# Finding the share of Sr replaced by Ba that gives NaSrP (P-62m) a set lattice parameter c

Task: find the share of Sr replaced by Ba at which the lattice parameter c of NaSrP (P-62m) reaches 4.57 Å within 0.01 Å, using PBEsol calculations in the unnamed code. Only the settings 0, 33.3, 66.7 and 100 % are available for runs.

The first run, at 33.3 %, gives 4.51 Å. Too low, so a probe at 66.7 % follows and gives 4.57 Å. This matches 4.57 Å within the tolerance. The search ends after two runs.